Finding the pressure at which Co2Ni2As3P (Pmm2) reaches a target lattice parameter a

To locate the pressure at which Co2Ni2As3P (Pmm2) attains a lattice parameter a of 3.3890 Å within 0.0060 Å, we performed PET-MAD-S 1.6 calculations in UPET 0.3.1 at several settings. The setup permits computations at 0, 5, 10, 15 and 20 GPa, and no further settings are included in the series.

At 0 GPa, the starting point of the search, the result is 3.5042 Å. As the current result is too high and pressure usually shortens the lattice parameters, the search continues on the side this indicates, with 10 GPa. That run gives 3.4408 Å. A linear estimate based on the two latest runs puts the target near 18.2 GPa. Running at 20 GPa, the nearest available setting, we obtain 3.3931 Å. The result therefore agrees with the target of 3.3890 Å within the tolerance, and no further runs are needed.